### Tuning Al4AsP3 (Cm) to a target volume per atom by way of the biaxial strain in the (001) plane

This search looks for the biaxial strain in the (001) plane that brings the volume per atom of Al4AsP3 (Cm) to 21.278 Å³, within 0.040 Å³, using MACE-MPA-0 in MACE. The settings open to us are limited to 0, +1.2, +2.4 and +3.6 %.

Run one is at +1.2 % and gives 21.521 Å³.
Stretching a crystal usually gives it more volume. With the current value too high, that points to 0 %, which gives 21.270 Å³.
The search ends with this run, as the result lies within the tolerance.
Interpolated between runs, the point of exactly 21.278 Å³ lies near +0.04 %.